# Searching crystals of three elements for a wanted formation energy

Using GPAW 26.7.0 with r2SCAN+D3(BJ), I went through 14 crystals of three elements one at a time to find one with a formation energy of -2.851 eV/atom, within 0.050 eV/atom. The table lists the volume per atom of each candidate, known from previous calculations.

| candidate | structure | volume per atom (Å³) |
|---|---|---|
| Mo2SeS3 | P2_1/m | 18.529 |
| ZnSnO2 | P4mm | 16.733 |
| GaAlAs2 | P3m1 | 22.616 |
| Hf2CS2 | I4/mmm | 20.415 |
| SiGeS4 | I4_1/a | 21.406 |
| WAsBr | P6_3mc | 20.830 |
| In2SeS | P-3m1 | 27.910 |
| ScHO2 | Cmc2_1 | 10.454 |
| GaIn3Te4 | Pm | 34.135 |
| As2TeS2 | I4_1md | 27.479 |
| Sb8TeSe3 | P3m1 | 28.693 |
| CdSnO2 | P4mm | 16.559 |
| Mo2Se3S | P2/m | 19.766 |
| GaIn3S4 | Pm | 24.928 |

Among crystals of three elements, a larger volume per atom has mostly gone with a higher formation energy in earlier results, so the search uses that as a guide.

ZnSnO2 goes first and comes out at -1.270 eV/atom.

That's too high, so next is a crystal with a smaller volume per atom: ScHO2, at 10.454 Å³. It gives -2.842 eV/atom.

So this crystal is the one, and no further candidates need checking.